Which of the 14 crystals of space group P6/mmm has a Young's modulus of 326 GPa, to within 10 GPa? Calculations with PET-OMat-S in UPET 0.3.1 answer this, taking one candidate at a time. Values of mean nearest-neighbour distance for the candidates, from earlier calculations:

\begin{tabular}{lr}
\hline
candidate & mean nearest-neighbour distance (Å) \\
\hline
KCo2Hg9 & 2.852 \\
LaTiAl4 & 2.765 \\
SmNi2Si3 & 2.507 \\
LaTiGa4 & 2.723 \\
Mg2ReB6 & 1.978 \\
ZrCo6Si6 & 2.372 \\
WO3 & 1.931 \\
NaLaPt10 & 2.763 \\
YGa2 & 2.685 \\
Sc2Ta2Al3 & 2.730 \\
Hf4Sn3 & 2.887 \\
PrRu3C2 & 2.296 \\
PrCu3C2 & 2.305 \\
YMg3Si2 & 2.814 \\
\hline
\end{tabular}

For crystals of space group P6/mmm, earlier results indicate that the Young's modulus is mostly lower where the mean nearest-neighbour distance is larger. The search uses this as a guide. NaLaPt10 is calculated first. Its Young's modulus is 179 GPa. Too low. Next: PrRu3C2, with a smaller mean nearest-neighbour distance (2.296 Å). Result: 332 GPa. The tolerance is met, and this crystal is the one looked for. The search took two runs.